The goal is a density of 6.391 g/cm³ for BaPd2P2 (P4/mmm), within 0.010 g/cm³. We look for the pressure that gives it. The runs use CHGNet 0.3.0 in the chgnet package. Nothing between the listed points is computed. The available settings are 0, 0.5, 1 and 2 GPa.

The first run is at 0 GPa. It gives 6.309 g/cm³.

The value came out too low. What we know is that pressure raises the density. So 1 GPa is the sensible next step. It gives 6.470 g/cm³.

From a straight line through the last two runs, the target sits at roughly 0.51 GPa. Running at 0.5 GPa, the closest option, gives 6.387 g/cm³.

That result falls inside the tolerance. The search ends here, with three runs in total.